Calculations with PBE in VASP 6.6.1 are used to search 11 crystals of space group I-4m2 that contain chlorine for one whose formation energy comes to -0.72 eV/atom, allowing a deviation of 0.05 eV/atom, with one candidate calculated at a time.

The volume per atom of each candidate, known from earlier calculations, is listed in the following table.

```
candidate     volume per atom (Å³)
CsRbSnBr2Cl4                34.788
MgCuNCl                     13.905
MgCoPCl                     18.111
CsRbSnBr4Cl2                36.617
CsKNClO8                    17.559
CaNiPCl                     20.494
MgCuAsCl                    20.350
MgCuPCl                     18.813
ZnNiPCl                     17.061
MgNiPCl                     17.924
CdNiPCl                     19.885
```

Previous results for crystals of space group I-4m2 that contain chlorine suggest an opposing trend: where the volume per atom is larger, the formation energy is mostly lower, and the search draws on this.

The search opens with CdNiPCl, for which the formation energy comes to -0.03 eV/atom. The result is too high, so a candidate with a larger volume per atom is needed, and CsRbSnBr2Cl4, at 34.788 Å³, gives -1.46 eV/atom. Since this is too low, a crystal with a smaller volume per atom is taken next: CaNiPCl, with a volume per atom of 20.494 Å³, which gives -0.71 eV/atom. With this result, the crystal in question is identified as the one that was sought, after three runs in total.